Search over biaxial strain in the (001) plane for the target Drude plasma energy of ReO3 (ReO3 type)

For ReO3 (ReO3 type), we vary the biaxial strain in the (001) plane and calculate the Drude plasma energy with PBEsol in the unnamed plane-wave code until it meets 6.06 eV, within 0.02 eV. Only the settings -2.4, -1.2, 0, +1.2 and +2.4 % are available for runs.

The search begins at 0 %, with a result of 5.81 eV. The first result falls short of the target, but one point does not fix the direction. A run at +1.2 % gives 5.70 eV. A straight line through the last two runs reaches the target at about -2.7 %. The nearest available setting is -2.4 %, which gives 6.05 eV. This value falls within the tolerance, and the search concludes.